This search aims to identify, among 9 crystals of space group Fm-3m, one whose band gap equals 2.48 eV within 0.10 eV. The band gap of each candidate is computed individually with LDA in Elk 10.4.9. The geometries were not optimized with the present method. They had been relaxed with PBEsol in advance. The mean atomic mass is already known for each candidate and is listed in the following table.

```
candidate,mean atomic mass (u)
AlAg3,87.6
Ba6GeSnO2,104.7
LaAg3,115.6
Rb2SnCl6,55.8
Tl2SnCl6,82.2
Rb2SnBr6,85.5
Na2LiInF6,28.2
Rb2TeCl6,56.8
Cs2TeCl6,67.3
```

For crystals of space group Fm-3m, the band gap is mostly smaller where the mean atomic mass is higher, according to earlier results. This relation informs the selection. The first calculation concerns LaAg3. Its band gap comes out at 0.00 eV. Since the value falls short of the target, the next candidate should have a lower mean atomic mass. The calculation for Cs2TeCl6, whose mean atomic mass is 67.3 u, gives 2.49 eV. The result matches the target of 2.48 eV within the tolerance, so this crystal is the one sought, found after two runs.